### A wanted volume per atom for KTi2BiO6 (Fm-3m): finding the right pressure

A value of the pressure is looked for at which the volume per atom of KTi2BiO6 (Fm-3m) lies within 0.030 Å³ of 12.018 Å³. The calculations are done in SevenNet 0.13.0 with SevenNet-0. Runs are restricted to a fixed set of settings, namely 0, 2, 4, 6 and 8 GPa.

The first run is made at 6 GPa, and a value of 11.681 Å³ is obtained. A value that is too low has been obtained. As pressure lowers the volume per atom, the next run is made at 4 GPa. This run yields 11.803 Å³. A linear estimate from the last two runs puts the target at about 0.5 GPa. Since the nearest setting that can be used is 0 GPa, the next run is made there. It gives 12.073 Å³. The target is enclosed by the results at 0 GPa and 4 GPa. For this reason 2 GPa, between them, is tried next. It gives 11.934 Å³. The search ends here without success. Between 0 GPa and 2 GPa there is no further setting, and the target of 12.018 Å³ is passed somewhere between their results, yet both lie outside the tolerance. 0 GPa gives the nearest value, 12.073 Å³. Interpolating linearly, about 0.8 GPa would be needed.